## Search among crystals of space group Pnma for a wanted formation energy

The task was to find which of 10 crystals of space group Pnma had a formation energy of -0.570 eV/atom, within 0.100 eV/atom. The formation energy was calculated with r2SCAN+rVV10 in VASP for one candidate at a time.

The known mean atomic mass of each candidate is given below.

```
candidate  mean atomic mass (u)
GeTe                     100.11
SnBr2                     92.84
SnICl                     93.69
YGaO3                     41.33
SnTe                     123.16
GaInO3                    46.51
GeICl                     78.33
SnSe                      98.84
SnS                       75.38
ScGaO3                    32.54
```

We used a trend seen in earlier results for crystals of space group Pnma: a higher mean atomic mass mostly went with a higher formation energy.

The search began with SnTe. Its formation energy was calculated as -0.268 eV/atom.

Because the last result was too high, GeTe, with a lower mean atomic mass of 100.11 u, was calculated next and gave -0.024 eV/atom.

Against expectation from the rule of thumb, the value for GeTe moved away from the target, so other factors besides mean atomic mass played a part. The search was continued. With the result too high, we chose SnBr2, whose mean atomic mass of 92.84 u was lower. Its calculation gave -1.035 eV/atom.

A straight line through the last two results put the target at a mean atomic mass of about 96.18 u. Of the candidates left, SnICl came nearest, at 93.69 u, and it gave -1.009 eV/atom.

Because the last result was too low, SnSe, with a higher mean atomic mass of 98.84 u, was calculated next and gave -0.480 eV/atom.

That result matched -0.570 eV/atom within the tolerance, so the search stopped after five runs.